**Using the biaxial strain in the (010) plane to bring the mean nearest-neighbour distance of Sc2Ta2GaAs (F222) to a wanted value**

Suppose we need Sc2Ta2GaAs (F222) with a mean nearest-neighbour distance of 2.6869 Å, within 0.0020 Å. Which biaxial strain in the (010) plane achieves this? Calculations with PET-MAD-S 1.6 in UPET 0.3.1 will tell. Calculations are available only at the following settings: -1.6, -0.8, 0, +0.8 and +1.6 %.

Starting at −0.8 %, the calculation yields 2.6968 Å. Physics tells us that stretching a crystal usually moves its atoms apart. With the current value too high, the search moves to −1.6 %, which gives 2.6856 Å. We have reached the target of 2.6869 Å within the tolerance, so we stop. An interpolated estimate for exactly 2.6869 Å is about −1.507 %.